### Screening crystals that contain magnesium for a given longitudinal speed of sound

Here we search 15 crystals that contain magnesium for a longitudinal speed of sound of 4.22 km/s, allowing 0.20 km/s. The calculations use PET-OMat-S in UPET and treat one candidate at a time. For every candidate the mean atomic mass is known in advance, as listed below.

\begin{tabular}{lr}
\hline
candidate & mean atomic mass (u) \\
\hline
MgZn4Se5 (R3m) & 68.1 \\
Cs2MgTiBr6 (P-3m1) & 81.7 \\
BaCaMg4Bi4 (P2/m) & 111.1 \\
MgTa2O6 (Cmmm) & 53.6 \\
MgGaB2C2 (Pmm2) & 23.3 \\
MgGeO3 (R-3) & 29.0 \\
MgPb2Se2S (P3m1) & 104.8 \\
Mg3HgSe2S2 (Cm) & 61.9 \\
Mg3ZnSi2 (Pn-3m) & 32.4 \\
MgCu4SeS4 (R3m) & 48.6 \\
Mg3ZnCd4Te5Se3 (Pm) & 91.4 \\
Mg2Zn2Cd4Te5Se3 (Pm) & 94.0 \\
MgTe (zinc blende) & 76.0 \\
MgZnGeSnN4 (P1) & 42.1 \\
MgZnHgTe3 (P3m1) & 112.2 \\
\hline
\end{tabular}

The choice is guided by what earlier results show for crystals that contain magnesium. Within this group, a higher mean atomic mass mostly comes with a lower longitudinal speed of sound.

1. The calculation for MgTa2O6 comes first and gives 6.25 km/s.
2. This is too high, so we turn to a crystal with a higher mean atomic mass: Mg3ZnCd4Te5Se3, whose mean atomic mass is 91.4 u. It gives 3.48 km/s.
3. The last two results give a linear estimate. The target should lie at a mean atomic mass of about 81.3 u. Among those left, Cs2MgTiBr6 is closest at 81.7 u. It yields 2.15 km/s.
4. This result for Cs2MgTiBr6 lies further from the target, which the rule of thumb did not predict. So the mean atomic mass is only part of the picture, and we carry on. Since the value is too low, the next candidate should have a lower mean atomic mass. We take MgZn4Se5, with 68.1 u, which gives 4.28 km/s.

This is close enough to the target, so we have found the crystal in question.